The question is which strain along [111] under uniaxial stress brings the birefringence of SiC (zinc blende) to 0.06, within 0.01. Calculations with PBE in VASP answer it. The available settings are -1.5, 0, +1.5 and +3 %. No others can be run.

The search starts at 0 %. The result is 0.00. That is too low. The direction is not yet clear, so a second run follows at -1.5 %. It gives -0.02.

The step increased the distance to the target. The search reverses to +3 %, which gives 0.06. This matches the target within the tolerance. The search ends here.